## Screening crystals that contain aluminium for a chosen effective electron mass

Among 12 crystals that contain aluminium, we are looking for one with an effective electron mass of 0.08 mₑ, within 0.02 mₑ. We compute the effective electron mass for one crystal after another, using r2SCAN in the unnamed code.

Each candidate's band gap is already known from earlier calculations, and the table collects them:

```
candidate    structure  band gap (eV)
Al5GaAs3P2N         Cm           0.43
AlGaS3             R-3           2.03
YAl3In2N6         P3m1           1.57
YSc3AlGaN6          C2           1.38
AlGaAg2Se4         I-4           1.30
AlGa3SbAsP2         Pm           0.65
Al2In2SbAs3       Amm2           0.32
AlGa2SbAs2        Imm2           0.87
AlGa3P2N2           Cm           0.72
ScAl2Cu3O6        C2/m           2.38
LiAlCd2Se4       I-42m           2.21
LuYAl2O6         I-42m           4.37
```

We can use a trend from earlier results: among crystals that contain aluminium, the band gap and the effective electron mass mostly rise together. So when the effective electron mass should be larger, we pick a candidate whose band gap is larger.

The first candidate is AlGaAg2Se4, which gives 0.13 mₑ.

Too high. AlGa2SbAs2, whose band gap is 0.87 eV, is smaller in band gap and gives 0.07 mₑ.

This is the one, so we stop the search here.